Screening films with (100) faces that contain gallium for a target density of states near the Fermi level

Target: a density of states near the Fermi level of 0.398 states/eV per atom, within 0.030 states/eV per atom, among 11 films with (100) faces that contain gallium. Candidates are calculated one at a time with PBE in GPAW. Earlier calculations give the following values of mean nearest-neighbour distance for the candidates.

<table>
<tr><th>candidate</th><th>crystal structure</th><th>film</th><th>mean nearest-neighbour distance (Å)</th></tr>
<tr><td>V2Ga5(100)</td><td>P4/mbm</td><td>4.5 Å</td><td>2.56</td></tr>
<tr><td>Al3Ga(100)</td><td>–</td><td>13 Å, Ga at the surface</td><td>2.82</td></tr>
<tr><td>Ta6Ga7In2(100)</td><td>–</td><td>10 Å, In at the surface</td><td>2.76</td></tr>
<tr><td>TiGa3(100)</td><td>I4/mmm</td><td>3.8 Å</td><td>2.64</td></tr>
<tr><td>Ta2Ga3(100)</td><td>–</td><td>10 Å, Ga at the surface</td><td>2.72</td></tr>
<tr><td>Ga3Co(100)</td><td>P4_2/mnm</td><td>12.5 Å</td><td>2.38</td></tr>
<tr><td>Ta6Al2Ga7(100)</td><td>–</td><td>10 Å, Al at the surface</td><td>2.72</td></tr>
<tr><td>MnGaNi2(100)</td><td>I4/mmm</td><td>5.7 Å</td><td>2.48</td></tr>
<tr><td>TaGa3(100)</td><td>I4/mmm</td><td>7.7 Å</td><td>2.70</td></tr>
<tr><td>GaSb(100)</td><td>I-4m2</td><td>8.3 Å</td><td>2.84</td></tr>
<tr><td>Zr9Ga2Si4(100)</td><td>–</td><td>11 Å, Ga at the surface</td><td>2.68</td></tr>
</table>

Earlier results for films with (100) faces that contain gallium show that those with a larger mean nearest-neighbour distance mostly have a lower density of states near the Fermi level. This guides the choice of candidates. The search begins with V2Ga5(100), which gives 1.062 states/eV per atom. A candidate with a larger mean nearest-neighbour distance should bring the value down. The next one is GaSb(100), whose mean nearest-neighbour distance is 2.84 Å, and it gives 0.382 states/eV per atom. With a target of 0.398 states/eV per atom, this crystal meets the criterion, and no further crystals are needed.